## A crystal with a set transverse speed of sound, sought among crystals of space group P3m1 that contain arsenic

A search is made among 10 crystals of space group P3m1 that contain arsenic for a transverse speed of sound of 3.013 km/s, within 0.050 km/s. One candidate at a time is calculated, with PBE in VASP. Known mean nearest-neighbour distance of the candidates, from previous calculations:

<table>
<tr><th>candidate</th><th>mean nearest-neighbour distance (Å)</th></tr>
<tr><td>GaIn2As3</td><td>2.584</td></tr>
<tr><td>Al2GaSb2As</td><td>2.588</td></tr>
<tr><td>AlIn2As3</td><td>2.574</td></tr>
<tr><td>Al2AsN</td><td>2.063</td></tr>
<tr><td>Al2BAs3</td><td>2.287</td></tr>
<tr><td>ScAlAs2</td><td>2.525</td></tr>
<tr><td>Al2In4As3P3</td><td>2.523</td></tr>
<tr><td>AlGa2AsP2</td><td>2.401</td></tr>
<tr><td>Al2AsP</td><td>2.412</td></tr>
<tr><td>Al4SbAs2P</td><td>2.476</td></tr>
</table>

Earlier results for crystals of space group P3m1 that contain arsenic show that those with a larger mean nearest-neighbour distance mostly have a lower transverse speed of sound. This was used to guide the choice. A first calculation, for Al4SbAs2P, gives 3.228 km/s. Too high. Next comes ScAlAs2, whose mean nearest-neighbour distance is larger (2.525 Å). Result: 2.059 km/s. From a straight line through the two latest results, a mean nearest-neighbour distance of about 2.485 Å is expected to meet the target. Al2In4As3P3, with 2.523 Å, is nearest among the remaining ones. Result: 2.664 km/s. The search is closed with no result. The results and the guiding rule place the mean nearest-neighbour distance of the wanted crystal between 2.476 Å and 2.523 Å. None of the candidates not yet tried has a mean nearest-neighbour distance in that range. The closest was Al4SbAs2P, with 3.228 km/s.